Question: which of 16 crystals of 5 elements has a volume per atom of 27.727 Å³, within 0.700 Å³? We calculate the volume per atom one candidate at a time, using r2SCAN in VASP.

The table below gives the known mean atomic mass of each candidate.

| candidate | structure | mean atomic mass (u) |
|---|---|---|
| Al5GaAsPN4 | P3 | 31 |
| ZrHfTiPb3O9 | P3m1 | 72 |
| BaSr2Hf4PbO12 | P4/mmm | 71 |
| CdAg2SnSe2S2 | Fmm2 | 84 |
| BaSrHfVO6 | F-43m | 55 |
| Sc3Al3GaBN8 | Pm | 26 |
| ZrTiTaNiSi4 | Pm | 61 |
| ZrSi2Ge4SnO16 | Cm | 34 |
| Cu2HgSnSe2S2 | Fmm2 | 84 |
| LaY3Ta2Nb2O16 | C2 | 50 |
| ZnAlInTe2S2 | C2 | 75 |
| Ag2HgSiSe3O | Cm | 87 |
| Mg2SiGeSn2O10 | Cm | 34 |
| ScAl6Ga4InN12 | P1 | 32 |
| YTaNbInO8 | P2 | 50 |
| AlGaInSb2P | C222_1 | 81 |

Earlier results for crystals of 5 elements show a trend. Those with a higher mean atomic mass mostly have a larger volume per atom. We use this to guide the choice.

First up is Al5GaAsPN4, with a volume per atom of 13.700 Å³. This is too low. So we pick a crystal with a higher mean atomic mass: AlGaInSb2P, at 81 u. It gives 27.758 Å³. The result is close enough to the target. So this crystal is the one we wanted.